The task is to find a biaxial strain in the (001) plane for SiGe5 (Imm2). At that biaxial strain in the (001) plane, the mean nearest-neighbour distance should be 2.4348 Å, within 0.0010 Å. Calculations with r2SCAN in the unnamed code answer this. The settings at which a calculation may be performed are restricted to -0.75, 0, +0.75 and +1.5 %.

At 0 %, the first run yields 2.4196 Å. So far the result was too low. It is known that stretching a crystal usually moves its atoms apart. That pointed to +1.5 % as the next setting. The run gave 2.4352 Å. This result is within the tolerance. In total the search used two runs.